The aim here is to find, among 10 films that contain selenium, one with an electron affinity of 3.4 eV to within 0.1 eV. Each candidate is calculated in turn using SCAN in VASP. Before these calculations, all structures were relaxed with r2SCAN.

Each candidate's band gap has been calculated before, and the values are gathered here.

\begin{tabular}{lrrr}
\hline
candidate & crystal structure & film & band gap (eV) \\
\hline
HgSe(110) & zinc blende & 8.7 Å & 0.707 \\
Cd3SeS2(100) & Imm2 & 8.4 Å & 1.923 \\
ZrSeS(110) & Imma & 10.7 Å & 0.866 \\
PbSe(001) & rock salt & 12.4 Å & 1.250 \\
Cd2HgTe2Se(11-20) & P3m1 & 9.0 Å & 1.182 \\
BaSe(110) & rock salt & 11.6 Å & 1.877 \\
Ag4TeSe(010) & Pc & 8.7 Å & 0.729 \\
Cd2TeSe(11-20) & P3m1 & 4.4 Å & 2.479 \\
Cs2SeBr6(111) & Fm-3m & 18.5 Å & 2.191 \\
TlCuSe2(110) & I-42d & 8.3 Å & 0.251 \\
\hline
\end{tabular}

Earlier work on films that contain selenium suggests a helpful rule for them: where the band gap is larger, the electron affinity is mostly smaller. This guides the choice.

1. We begin with TlCuSe2(110), whose electron affinity comes out as 4.8 eV.
2. Since the result is above the target, the next candidate should have a larger band gap. We pick PbSe(001) (1.250 eV), which gives 3.4 eV.

That settles it: this is the crystal the search set out to find.